We sought the biaxial strain in the (100) plane at which the density of Zn2SeS (Cm) reaches 4.81 g/cm³, within 0.01 g/cm³, using PBEsol calculations in the unnamed plane-wave code. The calculations are limited to -1, -0.5, 0, +0.5 and +1 %.

A first calculation at 0 % yielded 4.84 g/cm³.

So far the result is too high. It is known that stretching a crystal usually lowers its density. The search therefore moves to +0.5 %. There the value is 4.81 g/cm³.

This lies within the tolerance of the target value. No further runs are needed.